The task is to find, among 12 crystals of space group C222 that contain germanium, one with a formation energy of -0.5745 eV/atom, within 0.1000 eV/atom. Candidates are calculated one by one with PBEsol in GPAW 26.7.0.

Each candidate has a known mean nearest-neighbour distance from earlier work. The values are these:

```
candidate,mean nearest-neighbour distance (Å)
InGe2Sb3Se8,2.773
InPd2Ge,2.604
Hf3Si2Ge4,2.700
ZrGe3O8,1.915
Hf2GeO6,1.840
Ge2BiSb3Se8,2.781
GaGe2Sb3Se8,2.715
ScGe2Sb3Se8,2.735
Zr2HfGeO8,1.978
HfTa2Si4Ge2,2.594
ZrGe2SnO8,1.931
Ti2WGe6,2.627
```

Earlier results for crystals of space group C222 that contain germanium show a trend. Those with a larger mean nearest-neighbour distance mostly have a higher formation energy. This guides the choice.

GaGe2Sb3Se8 is calculated first. It gives -0.1898 eV/atom.

The last result is too high. So a crystal with a smaller mean nearest-neighbour distance is next: InPd2Ge, with 2.604 Å. It gives -0.2556 eV/atom.

Linear estimate from the last two results: a mean nearest-neighbour distance of about 2.066 Å. The nearest remaining candidate is Zr2HfGeO8 (1.978 Å). Result: -3.0130 eV/atom.

The last two results define a straight line. It meets the target near a mean nearest-neighbour distance of 2.532 Å. Closest left: HfTa2Si4Ge2, at 2.594 Å, giving -0.5234 eV/atom.

That is close enough to -0.5745 eV/atom. This crystal is the answer.